**Locating the biaxial strain in the (110) plane at which ZrGeO4 (I-4m2) attains a target minimum optical phonon frequency**

This search seeks the biaxial strain in the (110) plane for which ZrGeO4 (I-4m2) has a minimum optical phonon frequency of 151.92 cm⁻¹, with a tolerance of 0.80 cm⁻¹. Each run is an LDA calculation performed in VASP 6.6.1. Within this study, a crystal can be evaluated at 0, +1.5, +3 and +4.5 % only.

Starting at +1.5 %, one obtains 158.16 cm⁻¹. This is above the target, and a single run does not show in which direction to move. A second run is therefore made at 0 %, giving 160.94 cm⁻¹. A straight line through the last two results reaches the target at about +4.9 %. The nearest available setting, +4.5 %, gives 144.12 cm⁻¹. The last two results, joined by a straight line, point to about +2.4 %. Calculation at the nearest available setting, +3 %, returns 151.54 cm⁻¹. This agrees with the target of 151.92 cm⁻¹ within the tolerance, and the search ends after four runs.